### Search among crystals that contain nitrogen by density

Using GPAW and PBEsol, the density of 12 crystals that contain nitrogen is calculated one candidate at a time until a value of 9.837 g/cm³ within 0.200 g/cm³ is found.

For every candidate, the mean atomic mass is available in advance, as listed here.

| candidate | mean atomic mass (u) |
|---|---|
| Sc2TiAgN4 (P-6m2) | 38 |
| ZnAl2SnN4 (Pm) | 37 |
| Nb4CN3 (Cmmm) | 53 |
| Hf5SiN8 (F-43m) | 74 |
| Zr3MoN4 (P-6m2) | 53 |
| ZrNb2CN2 (I4/mmm) | 53 |
| Si2GeN4 (spinel) | 26 |
| AlIn2PN2 (Cm) | 53 |
| AlInB3N5 (Cm) | 24 |
| La2VMoN4 (P-6m2) | 60 |
| Hf2TiCN2 (Imm2) | 74 |
| In3SbN2 (Imm2) | 82 |

For crystals that contain nitrogen, earlier results indicate that the density is mostly higher where the mean atomic mass is higher. Candidates are chosen accordingly. The density of AlInB3N5, taken first, comes out as 4.952 g/cm³. As the last value lies below the target, La2VMoN4, with a higher mean atomic mass of 60 u, follows. It yields 8.229 g/cm³. With the result too low, Hf5SiN8 is calculated next, as its mean atomic mass of 74 u is higher. The value obtained is 9.956 g/cm³. The target of 9.837 g/cm³ is met, so this is the crystal that was looked for.